Which of 8 films with (100) faces that contain phosphorus had an electron affinity of 4.1 eV, to within 0.1 eV, was determined by calculating one candidate at a time with PBEsol in Quantum ESPRESSO. The band gap of each candidate was known from earlier calculations and is listed in the table below.

| candidate | crystal structure | film | band gap (eV) |
|---|---|---|---|
| Al3As2P(100) | I-4m2 | 4.0 Å | 1.88 |
| Ga3AsP2(100) | Imm2 | 7.8 Å | 1.06 |
| In5As4P(100) | I-4m2 | 4.3 Å | 1.47 |
| In5SbAs2P2(100) | I-4m2 | 4.3 Å | 1.07 |
| AlGa2AsP2(100) | I-4m2 | 7.8 Å | 1.03 |
| AlGa4AsP4(100) | Imm2 | 3.9 Å | 1.71 |
| Ga3In3As5P(100) | – | 12 Å, P at the surface | 0.91 |
| Ga3In2As4P(100) | I-4m2 | 4.1 Å | 1.21 |

For films with (100) faces that contain phosphorus, earlier results showed that the electron affinity was mostly smaller where the band gap was larger. The search made use of this.

First, AlGa2AsP2(100) was calculated, giving 4.3 eV. The value lay above the target. Ga3In2As4P(100), with a larger band gap of 1.21 eV, was calculated next and gave 3.9 eV. A linear estimate from the last two results placed the target near a band gap of 1.12 eV. The closest remaining candidate was In5SbAs2P2(100), at 1.07 eV, which gave 3.7 eV. The result for In5SbAs2P2(100) moved away from the target, against the rule of thumb, so the band gap was not all that counted. The search went on. A result that low called for a smaller band gap. The next candidate, Ga3AsP2(100), with a band gap of 1.06 eV, gave 4.2 eV. This crystal met the tolerance, and the search stopped after four runs.